# Searching crystals of space group Amm2 for a target Debye temperature

We look for a crystal with a Debye temperature of 452.98 K, allowing 10.00 K, among 12 crystals of space group Amm2. One candidate at a time is calculated with SevenNet-l3i5 in SevenNet 0.13.0. Each candidate's mean atomic mass is known from the start and appears in the following table.

| candidate | mean atomic mass (u) |
|---|---|
| B4BiP3 | 43.14 |
| Hf2Co4SiGe3 | 83.87 |
| MnFe6Co | 56.12 |
| NiCu4Au3Sn4 | 114.89 |
| KScSn2O6 | 41.75 |
| Ni4CuAuSn2 | 91.59 |
| Ga4SbP3 | 61.70 |
| Al4AsP3 | 34.47 |
| TiSnPb2O6 | 67.70 |
| Zn2Cd2Te2SeS | 90.23 |
| NiPd3Pt2Si3 | 94.71 |
| Fe6Co2NiPt3 | 91.41 |

Within crystals of space group Amm2, the Debye temperature has mostly been lower where the mean atomic mass is higher, according to earlier results. This rule, limited to crystals of space group Amm2, steers the choice of candidates.

We begin with MnFe6Co. Its Debye temperature comes out as 402.75 K.

The result falls short, and the next choice is KScSn2O6, whose mean atomic mass of 41.75 u is lower. It yields 431.96 K.

Because this is too low, we try Al4AsP3, which has a lower mean atomic mass (34.47 u), and obtain 453.95 K.

This is close enough to 452.98 K, so this crystal is the answer to the search.